### Linear thermal expansion coefficient at 300 K of TiAlCu2 (Heusler) as a function of pressure

TiAlCu2 (Heusler): the pressure that gives a linear thermal expansion coefficient at 300 K of 11.17 ×10⁻⁶/K within 0.20 ×10⁻⁶/K is sought. Each run uses PET-OMAD-S in UPET. The grid of settings is fixed at 0, 4, 8 and 16 GPa, so every run has to use one of these.

The first calculation, at 16 GPa, returns 9.17 ×10⁻⁶/K. Too low on the first run, which already used an extreme setting. The search can only continue on the opposite side. 4 GPa gives 12.39 ×10⁻⁶/K. A straight line through the last two runs reaches the target near 8.5 GPa. Nearest available setting 8 GPa gives 11.15 ×10⁻⁶/K. The target is met within tolerance after three runs. No further runs.